**Tuning the density of states near the Fermi level of WMo (Cmmm) through the thickness of a film with (010) faces**

At which thickness of a film with (010) faces does the density of states near the Fermi level of WMo (Cmmm) reach 0.594 states/eV per atom, to within 0.010 states/eV per atom? Calculations with r2SCAN in GPAW 26.7.0 answer the question. The atomic positions and cell shapes were taken from PBE relaxations done beforehand. The available runs cover 4.5, 9, 13.5 and 18 Å and nothing in between.

At 4.5 Å, the first calculation yields 0.855 states/eV per atom. An extreme setting was tried first, and the result was too high. The settings on the far side of it do not exist, so the search turns to 9 Å. This run gives 0.792 states/eV per atom. The last step was in the right direction but too small. Pushing on to 13.5 Å gives 0.632 states/eV per atom. The value moved toward the target without reaching it. Going further on, to 18 Å, gives 0.590 states/eV per atom. This lies close enough to the target to end the search.